**Selecting a crystal from crystals of space group P2/m that contain oxygen by its mean nearest-neighbour distance**

We search 10 crystals of space group P2/m that contain oxygen for a crystal with a mean nearest-neighbour distance of 1.871 Å, accepting deviations up to 0.006 Å. Each candidate is calculated separately with PBEsol in ABINIT 10.8.3. The following table lists the mean atomic mass of each candidate, which is already known.

```
candidate,mean atomic mass (u)
GaInCu2O4,47
Zr2HfGeO8,47
ScInCu2O4,44
Ti3SiO8,25
TaNbO5,51
AlGaCu2O4,36
HfGeSn2O8,51
ScAlCu2O4,33
NbVO5,32
AlInCu2O4,42
```

In earlier results for crystals of space group P2/m that contain oxygen, those with a higher mean atomic mass have mostly shown a larger mean nearest-neighbour distance too, and the selection of candidates relies on this. The calculation for NbVO5, the first candidate, yields 1.771 Å. Because the last result is too low, we move to ScInCu2O4, whose mean atomic mass of 44 u is higher. The calculation yields 1.897 Å. By a straight line through the last two results, the target lies near a mean atomic mass of 42 u. AlInCu2O4 comes closest among the rest (42 u) and gives 1.879 Å. To bring the value down toward the target, a crystal with a lower mean atomic mass is chosen next: AlGaCu2O4, at 36 u, which gives 1.869 Å. The crystal therefore matches the target within the tolerance and is the one the search was looking for.